## Search of crystals that contain arsenic for a given estimated Vickers hardness

Goal: among 13 crystals that contain arsenic, find one with an estimated Vickers hardness of 3.4 GPa, within 0.1 GPa. Estimated Vickers hardness is calculated one candidate at a time with MACE-MPA-0 in MACE 0.3.16. Earlier calculations supply bulk modulus for all candidates, listed below.

\begin{tabular}{lr}
\hline
candidate & bulk modulus (GPa) \\
\hline
Al2GaIn2As2P3 (Pm) & 73.7 \\
GaIn2As3 (P3m1) & 52.5 \\
B8Sb4AsP3 (I-4m2) & 131.8 \\
In4As3N (P-43m) & 60.1 \\
AlAs (zinc blende) & 85.6 \\
GaIn5As4P2 (Pm) & 56.9 \\
Al8AsP7 (R3) & 80.9 \\
Ga2In4SbAs2P3 (Cm) & 57.5 \\
GaAlAs2 (P3m1) & 75.2 \\
Al3Ga2Sb4As (Imm2) & 53.9 \\
Ga4Sb2AsP (Pm) & 55.8 \\
Ga3In2As5 (C2) & 56.0 \\
InAs (wurtzite) & 52.6 \\
\hline
\end{tabular}

For crystals that contain arsenic, a higher bulk modulus has mostly gone with a higher estimated Vickers hardness in earlier results. That trend steers the selection.

Al3Ga2Sb4As is run first and gives 4.0 GPa.

Result too high. Next candidate GaIn2As3, bulk modulus 52.5 GPa, lower than before. Result 3.3 GPa.

This crystal is the one the search was looking for.